Targeting a prescribed mean nearest-neighbour distance of Al4TeSe2S (P3m1) via the strain along [1-100] under uniaxial stress

We determine the strain along [1-100] under uniaxial stress at which the mean nearest-neighbour distance of Al4TeSe2S (P3m1) reaches 2.4709 Å within 0.0006 Å, using SevenNet-l3i5+D3(BJ) calculations in SevenNet 0.13.0. Calculations are available only at the following settings: -1.6, -0.8, 0, +0.8 and +1.6 %.

An initial run at +1.6 % gives 2.4776 Å. The current value is too high. Since stretching a crystal usually moves its atoms apart, the next run uses 0 % and gives 2.4759 Å. Proceeding in the same direction to -0.8 % gives 2.4707 Å. The target of 2.4709 Å is thus reached within tolerance after three runs. By interpolation, the setting for a value of exactly 2.4709 Å is approximately -0.769 %.